The change in volume per atom of HfRhGe (P-62m) is to reach −4.183 % within 0.200 %. The pressure needed is found by calculations with PET-OMat-S in UPET. The available settings are limited to 2, 4, 6 and 8 GPa.

Run 1 at 2 GPa: −1.152 %. With the value from the extreme setting too high, the search moves inward to 4 GPa, which gives −2.236 %. A straight line through the last two results points to about 7.6 GPa. The nearest setting, 8 GPa, gives −4.216 %. The search is complete after three runs, as this result lies within tolerance.

Below are all runs, in the order they were made.

\begin{tabular}{lr}
\hline
pressure (GPa) & change in volume (\%) \\
\hline
2 & -1.152 \\
4 & -2.236 \\
8 & -4.216 \\
\hline
\end{tabular}